Problem: find the strain along [11-20] under uniaxial stress for which the calculated volume per atom of HfSe2 (CdI2 type) lies within 0.030 Å³ of 24.078 Å³. Method: PBE+D3(BJ), in VASP. Only the following settings are available for runs: -1.6, -0.8, 0, +0.8 and +1.6 %.

Starting at +1.6 %, we find 24.449 Å³. Because stretching a crystal usually gives it more volume, a result that is too high points toward +0.8 %. Running at +0.8 %, we obtain 24.327 Å³.

The linear estimate from the last two runs is about -0.83 %. The nearest setting we can use is -0.8 %, and it yields 24.076 Å³. This result is close enough to the target of 24.078 Å³, and we stop here after three runs.